Candidates are 11 point defects in crystals that contain zirconium. Want maximum gap near the Fermi level at 4.93 eV, within 0.20 eV. r2SCAN in the unnamed plane-wave code, one at a time.

Each candidate already has a calculated distance to the site's neighbours. The values are below.

```json
[
  {"candidate": "ZrHfSi2O8", "crystal structure": "I-4m2", "defect": "B-doped, cell of 48 atoms", "mean distance to neighbours (Å)": 1.48},
  {"candidate": "ZrTiPb2O6", "crystal structure": "P4mm", "defect": "Sb-doped, cell of 40 atoms", "mean distance to neighbours (Å)": 1.93},
  {"candidate": "Ba2ZrTiO6", "crystal structure": "Fm-3m", "defect": "Hf-doped, cell of 40 atoms", "mean distance to neighbours (Å)": 2.10},
  {"candidate": "Zr3TiO8", "crystal structure": "P-43m", "defect": "3.12% N", "mean distance to neighbours (Å)": 1.88},
  {"candidate": "ZrPdSn", "crystal structure": "half-Heusler", "defect": "Al-doped, cell of 24 atoms", "mean distance to neighbours (Å)": 2.69},
  {"candidate": "Mg2ZrO4", "crystal structure": "I-42d", "defect": "3.12% N", "mean distance to neighbours (Å)": 2.06},
  {"candidate": "Zr3Hf3N4O6", "crystal structure": "Cm", "defect": "16.7% V", "mean distance to neighbours (Å)": 2.06},
  {"candidate": "ZrO2", "crystal structure": "Pca2_1", "defect": "F-doped, cell of 24 atoms", "mean distance to neighbours (Å)": 2.24},
  {"candidate": "ZrZnF6", "crystal structure": "Fm-3m", "defect": "16.7% O", "mean distance to neighbours (Å)": 2.02},
  {"candidate": "Zr3HfO8", "crystal structure": "I-42m", "defect": "Nb-doped, cell of 48 atoms", "mean distance to neighbours (Å)": 2.00},
  {"candidate": "ScZrAgS4", "crystal structure": "Imma", "defect": "Cl-doped, cell of 28 atoms", "mean distance to neighbours (Å)": 2.76}
]
```

Among point defects in crystals that contain zirconium, earlier results link a larger distance to the site's neighbours to a smaller maximum gap near the Fermi level in most cases. The choice follows this.

First calculation, Zr3TiO8 with 3.12% N: 3.09 eV.

Too low a result points to a smaller distance to the site's neighbours, and B-doped ZrHfSi2O8, at 1.48 Å, is calculated next, yielding 4.80 eV.

The crystal we looked for is found. The search ends.